Searching crystals of two elements for a given density

Here the search is over 11 crystals of two elements for a density of 9.1 g/cm³, allowing 0.3 g/cm³. The calculations are done one at a time with MEAM in LAMMPS 22 Jul 2025.

Each candidate's mean atomic mass is known beforehand and shown below.

\begin{tabular}{lrr}
\hline
candidate & structure & mean atomic mass (u) \\
\hline
CaMg & Cmmm & 32.2 \\
CoCu & P-3m1 & 61.2 \\
Ni2Pd & CdI2 type & 74.6 \\
TiPd3 & P6\_3/mmc & 91.8 \\
Li2Mg & cubic Laves & 12.7 \\
FeNi3 & Cu3Au type & 58.0 \\
Ti3Ni5 & Amm2 & 54.6 \\
Co2Pd & CdI2 type & 74.8 \\
NiCu2 & Immm & 61.9 \\
Ni5Pd3 & Pm & 76.6 \\
AlFe3 & Cu3Au type & 48.6 \\
\hline
\end{tabular}

For crystals of two elements, earlier results show that those with a higher mean atomic mass mostly have a higher density. That helps decide which candidate to try next.

Starting with AlFe3, the calculated density is 6.6 g/cm³. That falls short, so the next candidate is NiCu2, with a higher mean atomic mass of 61.9 u. Its result is 8.9 g/cm³. That is within tolerance, so this crystal is the answer to the search.